I am searching for the thickness of a film with (0001) faces that brings the mean nearest-neighbour distance of Rh (hcp) to 2.683 Å, within 0.003 Å. Each run is a PET-OMat-S calculation in UPET. Runs are possible at 4.4, 8.8, 13.2 and 17.5 Å and at no other setting.

First setting tried: 13.2 Å. Result: 2.675 Å. Below target. One run is not enough to choose a direction, so next is 8.8 Å, giving 2.664 Å. Further from the target than before. On the other side, 17.5 Å gives 2.682 Å. This is within tolerance, so the search ends after three runs.

All runs from this entry, in the order I carried them out, are in the table below.

```
thickness (Å)  mean nearest-neighbour distance (Å)
13.2                                         2.675
8.8                                          2.664
17.5                                         2.682
```